Problem: which of 14 crystals of three elements has a density of 8.252 g/cm³ within 0.400 g/cm³? The density is calculated one candidate at a time with PET-OMat-S in UPET. Known mean atomic mass of the candidates:

| candidate | structure | mean atomic mass (u) |
|---|---|---|
| HfWC2 | P3m1 | 97 |
| Ga2Pt9Sn | P-3m1 | 168 |
| TiAl5Rh | P4/mmm | 41 |
| Al3Sb2As | P3m1 | 67 |
| Li2AgSn | Heusler | 60 |
| CoPdB2 | I-4m2 | 47 |
| LaNi3Cu2 | P6/mmm | 74 |
| HfCrN2 | P4/mmm | 65 |
| SiGe4Sn5 | Cm | 91 |
| Zn2SnO3 | Immm | 50 |
| InCuAu2 | I4/mmm | 143 |
| Al2CoCu | P4/mmm | 44 |
| ZrVSi2 | Pmmm | 50 |
| Si2SnO6 | C2 | 30 |

Earlier results for crystals of three elements show that those with a higher mean atomic mass mostly have a higher density. This guides the choice of the next candidate. Starting with Ga2Pt9Sn, the calculated density is 17.646 g/cm³. Too high. Next: LaNi3Cu2, with a lower mean atomic mass (74 u). Result: 8.297 g/cm³. This crystal is the one sought, and the search ends after two runs.